### Which strain along [010] under uniaxial stress gives TiNiPt2Si4 (Pm) the wanted density

The aim was to find the strain along [010] under uniaxial stress at which the density of TiNiPt2Si4 (Pm) reached 8.621 g/cm³, within 0.004 g/cm³. Calculations with PET-OMat-S in UPET were used. Runs were possible only at -2, -1, 0, +1 and +2 %.

The first run, at 0 %, gave 8.598 g/cm³. It is known that stretching a crystal usually lowers its density. Because the current value was too low, -1 % was chosen next. It gave 8.622 g/cm³. This was within the tolerance, and the search for 8.621 g/cm³ ended after two runs.